Number of layers required for a given minimum direct gap of In2SeS (P3m1)

Target: minimum direct gap of In2SeS (P3m1) equal to 1.9 eV ± 0.1 eV, varying the number of layers. Method: revPBE+D3(BJ), run in GPAW 26.7.0. Before the calculations reported here, each structure was relaxed using PBE+D3(BJ). Runs can be performed at 1, 2, 3 and 4 layers, and at no other setting.

Run 1: at 3 layers, result 1.1 eV. Since the result lies below the target and one run fixes no direction, a further run is made at 2 layers. It yields 1.3 eV. The last step moved in the right direction but not far enough, so the next run is at 1 layer, further on. It gives 1.9 eV. The result lies within the tolerance, so the search ends here.